To find the thickness of a film with (110) faces at which ZnTe (zinc blende) has a mean nearest-neighbour distance of 2.640 Å (within 0.002 Å), calculations were run with SevenNet-l3i5 using SevenNet 0.13.0. Calculations exist at 4.4, 8.7, 13.1 and 17.5 Å. Settings in between were not run.

The first setting tried is 17.5 Å, and the result is 2.649 Å. The first run used a setting at one end of the available range, and its value came out too high. Only settings on one side of it remain, so the next run uses 8.7 Å. It gives 2.625 Å. One of the runs at 8.7 Å and 17.5 Å is above the target and the other below, so 13.1 Å is tried next. It gives 2.640 Å. The result is within the tolerance, so the search stops here.

The following table gives each of these runs in turn, in the same order as they were carried out.

| thickness (Å) | mean nearest-neighbour distance (Å) |
|---|---|
| 17.5 | 2.649 |
| 8.7 | 2.625 |
| 13.1 | 2.640 |